### Screening crystals of four elements for a target density of states near the Fermi level

This search examines 9 crystals of four elements for a density of states near the Fermi level of 0.62 states/eV per atom, with a tolerance of 0.01 states/eV per atom. Each candidate is calculated individually with r2SCAN+D4, using VASP. All structures were first relaxed using PBE, and the present calculations were performed on these relaxed structures. For all candidates, the mean atomic mass is available in advance, as shown below.

```
candidate           mean atomic mass (u)
GaIn4As2N3 (R3m)                      72
Ga2InSb2As (P3m1)                     95
SrAu4TeC (R3m)                       145
LaAlAu3Si (P2/m)                     131
AlGaAsN (P3m1)                        46
GaInCuO4 (R3m)                        45
InAuSeS (R3m)                        106
SrAg4TeC (R3m)                        94
Ag2Hg2BrCl3 (Pmm2)                   100
```

In earlier results for crystals of four elements, the crystals with a higher mean atomic mass mostly also have a higher density of states near the Fermi level. The search makes use of this.

The search begins with Ag2Hg2BrCl3, which gives 0.13 states/eV per atom. Since the result is too low, the search moves to a higher mean atomic mass. The candidate SrAu4TeC, whose mean atomic mass is 145 u, gives 0.62 states/eV per atom. It is thus the crystal that was sought, and the search ends here.